## Crystals that contain oxygen screened for a target minimum direct gap

From a set of 10 crystals that contain oxygen, a crystal with a minimum direct gap of 4.283 eV (tolerance 0.100 eV) is sought. The calculations are carried out with TPSS in Quantum ESPRESSO, for one candidate at a time. All structures used here were previously relaxed with HSE06.

The following table lists the candidates together with their mean atomic mass, which is already known.

```
candidate	structure	mean atomic mass (u)
ScAlO3	R-3c	24.0
KNbO3	P4mm	36.0
Al2O3	R-3c	20.4
SiO2	P4_12_12	20.0
LaAlO3	R-3c	42.8
La2O3	P-3m1	65.2
Ba2ZrTiO6	P4mm	51.0
CaSiO3	cubic perovskite	23.2
Ba2HfTiO6	P4mm	59.7
Nb2MoO8	Cmm2	37.3
```

For crystals that contain oxygen, previous results show a tendency for the minimum direct gap to be smaller where the mean atomic mass is higher. This is used to guide the search.

For the first candidate, Al2O3, the calculation yields 6.599 eV.

That is too high, so the next candidate has a higher mean atomic mass: LaAlO3, at 42.8 u. It gives 4.154 eV.

From the last two results, a linear estimate suggests a mean atomic mass of about 41.6 u. The nearest candidate still available is Nb2MoO8, with a mean atomic mass of 37.3 u. It returns 1.974 eV.

The calculation for Nb2MoO8 does not follow the rule of thumb, as the result moves away from the target. Other factors besides the mean atomic mass therefore play a part, and further candidates are examined. With the value too low, CaSiO3 is chosen next for its lower mean atomic mass of 23.2 u. The calculation returns 5.559 eV.

Linear estimation from the two latest results points to a mean atomic mass near 28.2 u. The remaining candidate closest to this is ScAlO3 (24.0 u), for which the result is 4.248 eV.

The deviation from the target is within the tolerance, which identifies this crystal as the one sought.